Locating the pressure that yields a desired Fermi velocity for InSn (Cmme)

We determine the pressure at which InSn (Cmme) attains a Fermi velocity of 10.31 ×10⁵ m/s to within 0.01 ×10⁵ m/s, using PBE in the unnamed code. The accessible settings are restricted to 0, 0.5, 1 and 1.5 GPa.

A first calculation at 0 GPa returns 10.11 ×10⁵ m/s. The opening run at the edge of the range produced a value that is too low. With one side excluded, the search continues at 0.5 GPa, which yields 10.22 ×10⁵ m/s. Linear estimation from the two latest runs gives about 0.91 GPa. The nearest available setting is 1 GPa, which returns 10.31 ×10⁵ m/s. This lies within the tolerance, and the search ends after three runs.